The aim is a lattice parameter a of 3.91 Å (tolerance 0.01 Å) for Co5Ni2SiGe3 (P-6m2), to be reached by adjusting the pressure. All runs are carried out with UPET 0.3.1 at the PET-OMat-S level. Runs are limited to the following settings: 0, 3, 6, 9 and 12 GPa.

A first calculation is made at 0 GPa, with the result 3.93 Å.

Because pressure usually shortens the lattice parameters, a value that is too high indicates on which side the search should continue. Accordingly, 3 GPa is tried next, and 3.91 Å is obtained. With this result inside the tolerance, the search is complete after two runs.